This search looks for the strain along [010] under uniaxial stress at which TiAlNi (Amm2) reaches a mean nearest-neighbour distance of 2.532 Å, within 0.001 Å. I ran the calculations with MEAM in LAMMPS. Only the settings 0, +1, +2 and +3 % are open to me for calculations.

The first run, at 0 %, gave 2.535 Å. I started at the end of the available range and got a value that was too high. That leaves only the settings on one side, and I continued with +2 %, which gave 2.525 Å. The linear estimate from the two latest runs is +0.6 %. Taking the nearest setting, +1 %, I obtained 2.531 Å. The result lies within the tolerance of the target, so no further runs are needed.